**A search among crystals of space group Pnma for a given density**

The aim is to find, among 13 crystals of space group Pnma, one whose density is 1.60 g/cm³ within 0.20 g/cm³. Candidates are done one at a time, with rVV10 in the unnamed plane-wave code.

Known beforehand is the mean atomic mass of every candidate:

```json
[
  {"candidate": "BiBrO", "mean atomic mass (u)": 102},
  {"candidate": "SeC2S2N2", "mean atomic mass (u)": 28},
  {"candidate": "Ga2Se3", "mean atomic mass (u)": 75},
  {"candidate": "Bi2Se3", "mean atomic mass (u)": 131},
  {"candidate": "H4CSN2", "mean atomic mass (u)": 10},
  {"candidate": "BiSBr", "mean atomic mass (u)": 107},
  {"candidate": "TeH4CN2", "mean atomic mass (u)": 21},
  {"candidate": "Sb2Se3", "mean atomic mass (u)": 96},
  {"candidate": "As2Se3", "mean atomic mass (u)": 77},
  {"candidate": "SnTe", "mean atomic mass (u)": 123},
  {"candidate": "GeS", "mean atomic mass (u)": 52},
  {"candidate": "WTe2", "mean atomic mass (u)": 146},
  {"candidate": "GeTe", "mean atomic mass (u)": 100}
]
```

In crystals of space group Pnma, mean atomic mass and density mostly rise together, according to earlier results. So a higher mean atomic mass points to a higher density. This guides the choice.

1. The search starts with As2Se3. The result is 4.99 g/cm³.
2. This is above the target. A candidate with a lower mean atomic mass is needed, and H4CSN2 (10 u) is chosen. It gives 1.50 g/cm³.

This crystal is the one sought. No further candidates need checking.